Sought: the biaxial strain in the (001) plane at which Mg3ZnO4 (P4/mmm) has a shear modulus of 114.2 GPa, within 0.6 GPa. Calculations with PBEsol in Quantum ESPRESSO 7.5. The available settings are limited to -2.4, -1.6, -0.8 and 0 %.

The first run, at 0 %, gives 109.1 GPa. Since the first run, at an extreme setting, fell short, the remaining candidates all lie on one side. -1.6 % gives 115.6 GPa. The runs at -1.6 % and 0 % bracket the target. Next, -0.8 % between them, giving 112.5 GPa. No setting meets the target of 114.2 GPa. The neighbouring settings -1.6 % and -0.8 % bracket it, but neither is within tolerance. Closest is -1.6 % with 115.6 GPa. A linear interpolation reaches the target at about -1.24 %.